## Matching a set value of formation energy in a screen of crystals that contain sulfur

The question addressed was which of 12 crystals that contain sulfur attains a formation energy of -0.4270 eV/atom, within 0.0500 eV/atom. The formation energy was calculated successively for single candidates, using MACE-MPA-0+D3(BJ) with MACE.

From earlier calculations, the following values of volume per atom are available for the candidates.

```
candidate   structure  volume per atom (Å³)
HfSnS4           P3m1                 21.86
Hf4Se7S            Cm                 23.58
ZrHf2S6          C2/m                 21.71
SnS2           P6_3mc                 22.18
Zn2Pb3SeS4        R3m                 22.72
Sn3Se5S            Cm                 25.07
Ga3InSe2S2       P3m1                 24.69
Sb4Te3S3       P2_1/m                 28.78
Hf4SeS7          P3m1                 21.87
ZnS         NiAs type                 16.00
Cd4TeSe2S          Cm                 29.45
ZrHfSO3          Pmm2                 14.55
```

Among crystals that contain sulfur, a larger volume per atom has mostly been found together with a higher formation energy in earlier results. The choice of the next candidate is guided by this.

The calculations began with SnS2, whose formation energy came out as -0.5563 eV/atom.

A result below the target was obtained, so Zn2Pb3SeS4 was selected, having a larger volume per atom of 22.72 Å³. The calculation gave -0.5445 eV/atom.

Since the last result was too low, a candidate with a larger volume per atom was taken. For Hf4Se7S (23.58 Å³), -1.4202 eV/atom was obtained.

For Hf4Se7S, the deviation from the target increased, in contradiction to the rule of thumb. Factors other than the volume per atom must contribute, and further candidates were considered. Since the last result was too low, a candidate with a larger volume per atom was taken. For Sb4Te3S3 (28.78 Å³), -0.2053 eV/atom was obtained.

A result above the target was obtained, so Sn3Se5S was selected, having a smaller volume per atom of 25.07 Å³. The calculation gave -0.4349 eV/atom.

This crystal meets the tolerance and is recorded as the result of the search, which required five runs.